This example shows how to search for the pressure that brings the lattice parameter b of Nb2MoO8 (Cmm2) to 20.4652 Å, within 0.0100 Å. Each run is an r2SCAN calculation in VASP 6.6.1. Only the following settings are available for the runs: 0, 2.5, 5 and 7.5 GPa.

Starting at 0 GPa, we obtain 20.6064 Å. With the value currently too high, we can use the fact that pressure usually shortens the lattice parameters. This points us to 5 GPa, which gives 20.4672 Å. The result is close enough to the target value of 20.4652 Å, so no further runs are needed.